Target: a lattice parameter a of 3.594 Å for BN (zinc blende), within 0.001 Å. Setting varied: pressure. Each run is calculated with PBEsol in VASP 6.6.1. The set of permitted settings is limited to 0, 2, 4, 6 and 8 GPa.

Starting at 0 GPa, the run returns 3.608 Å. The current value is too high. Since pressure usually shortens the lattice parameters, the next run uses 2 GPa, which gives 3.602 Å. Drawing a straight line through the last two results puts the target near 4.7 GPa. The next run uses 4 GPa and gives 3.596 Å. The direction was right, the step too small. Continuing to 6 GPa gives 3.590 Å. Between 4 GPa and 6 GPa the result passes the target of 3.594 Å, but both values stay outside the tolerance and no further setting is available. The best result is 3.596 Å, at 4 GPa. A straight line through the two results reaches the target at about 4.7 GPa.